The task was to identify which of 12 crystals of space group Pm that contain antimony has a lattice parameter b of 4.543 Å within 0.020 Å. The lattice parameter b was computed successively for individual candidates with PBEsol in SIESTA. The candidates and their previously known mean atomic mass are as follows.

```
candidate,mean atomic mass (u)
Ga2B2Sb3As,75.16
Ni3Sn2BiSb,106.32
AlGa3SbAs3,72.83
Al2Ga2Sb3As,79.20
AlIn5SbAs4P,87.79
GaIn5SbAs4P,91.35
InNiCuSb,89.70
In6SbAsP4,84.12
CdCoSb2S2,79.83
Ga2In2SbAs3,89.45
GaIn2Sb3,110.77
AlGaIn4Sb6,107.21
```

For crystals of space group Pm that contain antimony, earlier results indicate that the lattice parameter b is mostly larger where the mean atomic mass is higher. The search made use of this relation. The search started with InNiCuSb, whose lattice parameter b comes out as 3.999 Å. To raise the result, we selected a crystal with a higher mean atomic mass: AlGaIn4Sb6, at 107.21 u. Its calculation yields 4.542 Å. The result lies within the tolerance, and this crystal is therefore the one sought.